Target: maximum zone-centre phonon frequency without LO shift of Au (hcp) equal to 157 cm⁻¹, tolerance 1 cm⁻¹. Variable: biaxial strain in the (11-20) plane. Method: PBE+D3. Program: CP2K. Runs are available only at the following settings: -1.6, -0.8, 0, +0.8 and +1.6 %.

The initial calculation at 0 % yields 149 cm⁻¹.

The value is too low, and the direction of change is not yet known. A second run at −0.8 % gives 152 cm⁻¹.

Assuming a linear dependence between the last two runs gives −2.13 %. The closest setting available, −1.6 %, yields 157 cm⁻¹.

This meets the target within the tolerance, which concludes the search.